### The volume per atom of crystals that contain oxygen and the search for a set value

The task: find, among 13 crystals that contain oxygen, one with a volume per atom of 11.56 Å³, to within 0.30 Å³. Each candidate is calculated separately with MACE-MPA-0 in MACE.

The table below gives the mean atomic mass of all candidates. These values are known beforehand.

| candidate | structure | mean atomic mass (u) |
|---|---|---|
| ScInSeO2 | P2/m | 54.1 |
| Pb3O4 | P4_2/mbc | 97.9 |
| ZrGeO4 | P4/nbm | 38.0 |
| LaAl2BO6 | R32 | 30.0 |
| LiMnPO4 | Pnma | 22.4 |
| In2CdSnO6 | P-6m2 | 55.7 |
| NaPb2IO6 | Fm-3m | 66.0 |
| TaTlO4 | Cmc2_1 | 74.9 |
| CeYO3 | P3m1 | 55.4 |
| YTaGe2O8 | I-4m2 | 45.3 |
| ZrSi2SnO8 | I-4m2 | 32.8 |
| Ca2Co2O5 | P4/mmm | 30.9 |
| CoRh2O4 | spinel | 47.0 |

In crystals that contain oxygen, mean atomic mass and volume per atom mostly rise together: a higher mean atomic mass goes with a larger volume per atom. Earlier results show this, and we use it here. We calculate NaPb2IO6 first. It gives 14.19 Å³. The result is above the target. Next: a crystal with a lower mean atomic mass, namely CoRh2O4 (47.0 u). Result: 11.39 Å³. The result is within the tolerance of the target. We have found the crystal.